A screen of crystals of space group R3m that contain selenium for a target band gap

The target is a band gap of 1.060 eV, within 0.040 eV. The candidates are 10 crystals of space group R3m that contain selenium. One candidate at a time is calculated with PW91 in SIESTA.

The following table shows the formation energy for each candidate. The values come from earlier calculations.

```
candidate,formation energy (eV/atom)
MgHg4SeS4,-0.56
AuBiTeSe,-0.06
Cd7SeS6,-0.67
MgCd4SeS4,-0.85
MgZn4SeS4,-0.93
Sr4GeTe4Se,-1.54
MgCd4Te2Se3,-0.65
Cd4HgSe5,-0.57
Ba4GeTe4Se,-1.56
CdHgTeSe,-0.40
```

This search draws on earlier results for crystals of space group R3m that contain selenium. In those, the band gap was mostly smaller when the formation energy was higher. The next candidate is chosen accordingly.

For MgCd4SeS4, the first candidate, the band gap is 0.949 eV. A result that is too low calls for a lower formation energy. The candidate Sr4GeTe4Se has -1.54 eV/atom. It yields 1.059 eV. With this result the search is complete after two runs. This crystal is the answer.